# Finding the biaxial strain in the (0001) plane that gives SiO2 (P3_221) a chosen minimum direct gap

r2SCAN calculations in GPAW are used to find the biaxial strain in the (0001) plane at which the minimum direct gap of SiO2 (P3_221) equals 6.906 eV to within 0.005 eV. Runs are available at -1, -0.5, 0, +0.5 and +1 % and at no other settings.

A first calculation at 0 % returns 6.959 eV.

That is above the target. To learn which way to go we need a second point, and at −0.5 % the result is 6.985 eV.

A straight line through the last two runs reaches the target at about +1.02 %. The nearest available setting is +1 %, which gives 6.905 eV.

This is within the tolerance, so the search is complete.